At which share of Ga replaced by Ge does the maximum gap near the Fermi level of Ga4Te2SeS (sheet) reach 0.797 eV? A deviation of 0.060 eV is allowed. The runs use PBEsol in GPAW 26.7.0. The settings at which a calculation may be performed are restricted to 0, 6.25, 12.5 and 25 %.

The search begins at 0 %. There the value is 1.516 eV. The first value was too high. It came from a setting at the end of the range. Every other setting lies on the same side. We try 6.25 % and get 1.341 eV. A linear estimate from the last two runs points to about 25.7 %. The run at 25 % is the nearest possible. Its value is 0.356 eV. A straight line through the last two runs reaches the target at about 16.6 %. The nearest available setting is 12.5 %. It gives 0.765 eV. The value is close enough to the target. No further runs are needed.